**Cu3Sn (Pmmn): setting the mean nearest-neighbour distance by biaxial strain in the (010) plane**

At which biaxial strain in the (010) plane does Cu3Sn (Pmmn) reach a mean nearest-neighbour distance of 2.5907 Å, to within 0.0010 Å? This is settled by PBEsol calculations run in the unnamed code. Of all possible settings, only -3.6, -2.4, -1.2 and 0 % can be used in a run.

Starting point −3.6 % yields 2.5662 Å. Result too low at this point. It is known that stretching a crystal usually moves its atoms apart. Following that, −2.4 % was tried and gave 2.5793 Å. The target should fall at about −1.4 %, going by a straight line through the last two runs. −1.2 % is the nearest available choice and gives 2.5908 Å. Close enough to 2.5907 Å. Done after three runs.